## Finding a crystal with a wanted formation energy among crystals of space group C2/c that contain oxygen

Target: a formation energy of -0.44 eV/atom, within 0.10 eV/atom, among 12 crystals of space group C2/c that contain oxygen. Candidates are computed one by one using MACE-MPA-0 in MACE.

The volume per atom of each candidate is known from earlier calculations and listed below.

| candidate | volume per atom (Å³) |
|---|---|
| Au2GeO2 | 16.38 |
| MgH2SeO5 | 11.27 |
| Al2O3 | 12.01 |
| CaAg2O2 | 18.89 |
| LuYSi2O7 | 13.08 |
| ZnGeO3 | 12.46 |
| K2SiO3 | 18.95 |
| CuAg2O3 | 13.55 |
| LiMgBO3 | 9.48 |
| LiTaGeO5 | 13.03 |
| ScAlO3 | 9.65 |
| BaCuAgO2 | 18.27 |

Among crystals of space group C2/c that contain oxygen, a larger volume per atom has mostly gone with a higher formation energy in earlier results. The choice follows this. The first candidate is LiMgBO3, with a formation energy of -2.56 eV/atom. Below the target, hence Au2GeO2 next, whose volume per atom of 16.38 Å³ is larger. Result: -0.50 eV/atom. This lies close enough to the target of -0.44 eV/atom, which makes this crystal the answer.